# Finding the biaxial strain in the (100) plane that gives Ti6CN5 (C2/m) its desired mean nearest-neighbour distance

At which biaxial strain in the (100) plane does the mean nearest-neighbour distance of Ti6CN5 (C2/m) reach 2.098 Å, within 0.002 Å? Calculations with r2SCAN in VASP are used to answer this question. Within this study, a crystal can be computed at -1, 0, +1 and +2 % only.

The first run, at 0 %, gives 2.103 Å. It is well established that stretching a crystal usually moves its atoms apart. As the current result was too high, the setting −1 % was the sensible next choice, and it returned 2.095 Å. The search ended without a match. The target of 2.098 Å falls between the results for the adjacent settings −1 % and 0 %, but both miss it by more than the tolerance allows. The nearest result came from −1 %, with 2.095 Å. Interpolating linearly between the two suggests the target would be reached at about −0.6 %.